The search ran over 14 crystals that contain magnesium, looking for a band gap of 1.8 eV within 0.2 eV. Candidates were calculated one after another with GLLB-SC in GPAW 26.7.0. All the crystal structures had been relaxed beforehand with PBEsol, and those were the structures the calculations used.

What we knew going in was the mean atomic mass of each candidate, shown below.

| candidate | structure | mean atomic mass (u) |
|---|---|---|
| MgZn3O4 | Amm2 | 36 |
| MgCdSe2 | R3m | 74 |
| MgRh2O4 | spinel | 42 |
| MgSiN2 | Pna2_1 | 20 |
| Mg6SbAs3 | Cm | 49 |
| MgGeO3 | C2/m | 29 |
| MgZnPI | Pm | 62 |
| MgCd5TeSe5 | Cm | 92 |
| Mg3CdF8 | Amm2 | 28 |
| MgGeN2 | I-42d | 31 |
| Mg2GeSnN4 | Pc | 37 |
| MgZr2O5 | Cmcm | 36 |
| MgZn2O3 | Immm | 34 |
| MgCdHF3 | Cmcm | 32 |

For crystals that contain magnesium, earlier results suggested that when the mean atomic mass was higher, the band gap was mostly smaller. That steered the choice. The search began with MgSiN2, at 6.7 eV. It was too high, so we went for a crystal with a higher mean atomic mass. That was MgZnPI, at 62 u, and it came out at 1.8 eV. So this was the crystal we had been looking for.